Our goal here: a minimum direct gap of 3.03 eV for AlGa2BN4 (P-42m), within 0.01 eV, by choosing the right biaxial strain in the (001) plane. All runs are done with PBE in SIESTA. The crystal structures had been relaxed with PBEsol before these calculations. You can pick from 0, +0.75, +1.5 and +2.25 %, and no other settings are possible for the runs.

Starting at +1.5 %, we obtain 2.96 eV. The value is below the target, but from a single run we cannot tell the direction. A second run at 0 % gives 3.02 eV. That is close enough to 3.03 eV, and the search ends after two runs.